### Locating the share of Zn replaced by Mg that yields a desired effective electron mass for Zn5HgSe2S4 (Cm)

For Zn5HgSe2S4 (Cm), we vary the share of Zn replaced by Mg until the effective electron mass matches 0.231 mₑ to within 0.006 mₑ, calculated with r2SCAN in the unnamed plane-wave code. Calculations are available only at 20, 60, 80 and 100 %.

We start at 100 % and obtain 0.263 mₑ. The first run used a setting at one end of the available range and gave a value above the target, so only settings on one side remain. The next run, at 80 %, gives 0.244 mₑ. The last two results, joined by a straight line, meet the target at roughly 66 %. At 60 %, the nearest setting, the calculation yields 0.213 mₑ. The search ends without a matching setting. Adjacent settings 60 % and 80 % bracket the target of 0.231 mₑ, yet both miss the tolerance. The nearer result belongs to 80 % (0.244 mₑ), and interpolation gives an estimate of about 72 %.